There are 13 crystals of three elements to choose from, and the one wanted has a Debye temperature of 353.7 K, to within 9.0 K. Its Debye temperature is found by calculations with PBE+D3 in SIESTA 5.4.2, done for one candidate after another. For each candidate, the volume per atom has been calculated before, and the values are given in the table below.

\begin{tabular}{lr}
\hline
candidate & volume per atom (Å³) \\
\hline
Zn3CdSe4 (P3m1) & 24.605 \\
LiGaTe2 (I-42d) & 29.975 \\
MgHgS2 (P-4m2) & 24.288 \\
AlGa3Sb4 (P-43m) & 29.778 \\
AlIn2Sb3 (I-4m2) & 33.834 \\
KLi3Br4 (Pm-3m) & 25.261 \\
Ga4AsP3 (P-43m) & 21.500 \\
Na6CdI8 (Fm-3m) & 34.230 \\
Ga4As3P (P-43m) & 22.880 \\
NaLi3I4 (Pm-3m) & 28.248 \\
Al3GaSb4 (P-43m) & 29.835 \\
RbCaF3 (cubic perovskite) & 18.268 \\
HgCdTe2 (P-4m2) & 34.346 \\
\hline
\end{tabular}

For crystals of three elements, previous calculations suggest that a larger volume per atom usually goes together with a smaller value of the Debye temperature. The search made use of this trend. For the first candidate, Na6CdI8, the calculated Debye temperature is 152.0 K. Since the result is below the target, a crystal with a smaller volume per atom is chosen next. This is Ga4AsP3, whose volume per atom is 21.500 Å³, and it gives 402.2 K. A linear estimate points to a volume per atom of about 23.968 Å³. Among the remaining crystals, MgHgS2 is closest (24.288 Å³). For it, 198.4 K is found. A straight line through the two latest results points to a volume per atom near 22.163 Å³. The remaining candidate closest to this is Ga4As3P (22.880 Å³). The calculation yields 353.2 K. The result is within the tolerance, which means this crystal is the answer, found after four runs.